## Identification of a crystal with a target Debye temperature among crystals of space group P-6m2

Which of 10 crystals of space group P-6m2 has a Debye temperature of 448 K, within 10 K, was determined by calculating the Debye temperature of the candidates one by one with MACE-MPA-0 in MACE.

The mean atomic mass of each candidate, which is already known, is listed in the following table.

| candidate | mean atomic mass (u) |
|---|---|
| Mn6NiIr | 72.57 |
| Co4GeSn | 71.18 |
| Y2ScAlO6 | 34.57 |
| AlCu6Rh | 63.90 |
| AlGaAg2O4 | 47.06 |
| CsCa4AsO3 | 46.24 |
| Nb2VCN2 | 46.13 |
| TaVBe2Ga2 | 64.89 |
| Y5GaN6 | 49.86 |
| Ni4PtGe | 83.75 |

Earlier results for crystals of space group P-6m2 show that those with a higher mean atomic mass mostly have a lower Debye temperature. This trend was used to guide the choice of candidates.

The first candidate was AlCu6Rh, for which a Debye temperature of 327 K was obtained. As the value was too low, AlGaAg2O4 was taken next because of its lower mean atomic mass of 47.06 u. A value of 448 K was obtained. This crystal is therefore the one that was sought, and the search was ended.